**Target band gap: a search among crystals that contain gallium**

Target: a band gap of 4.2 eV, within 0.1 eV, among 13 crystals that contain gallium. Candidates are calculated sequentially with r2SCAN in the unnamed code. Each candidate's volume per atom has already been calculated. The values are summarised in the table below.

| candidate | structure | volume per atom (Å³) |
|---|---|---|
| GaB2As3 | I-4m2 | 16.4 |
| Ga4AsP3 | P3m1 | 20.9 |
| GaGeTe | R-3m | 28.7 |
| Ga3BAs4 | P-43m | 20.2 |
| Ga4SbAs3 | I-42m | 24.2 |
| Ga3InAs4 | I-42m | 24.1 |
| Ga3InP4 | P-43m | 21.6 |
| GaN | P6_3/mmc | 11.2 |
| Ga2S3 | P-3m1 | 20.0 |
| AlGa3O6 | R3 | 9.3 |
| GaInP2 | P-4m2 | 22.9 |
| Ga3BAs4 | I-42m | 20.1 |
| Ga3InP4 | Amm2 | 21.6 |

The choice of candidate is guided by earlier results for crystals that contain gallium: in these, the volume per atom and band gap mostly move in opposite directions, so a larger volume per atom points to a smaller band gap.

1. The calculation for Ga4AsP3, the first candidate, yields a band gap of 1.4 eV.
2. The result lies below the target. We therefore move to a smaller volume per atom and try AlGa3O6 (9.3 Å³), which gives 4.2 eV.

With this result inside the tolerance, the crystal sought has been found.